At what biaxial strain in the (001) plane is the in-plane stress of BaS (rock salt) equal to -1.2 GPa, within 0.1 GPa? PBE+D3 calculations in SIESTA give the answer. The search is limited to -1, -0.5, +0.5 and +1 %, as runs at other settings are not possible.

The first run, at -0.5 %, gives -0.6 GPa. The current value is too high. It is known that more stretching needs more tensile stress. This points to -1 %, and the run there gives -1.2 GPa. That result is close enough to -1.2 GPa. The search stops after two runs.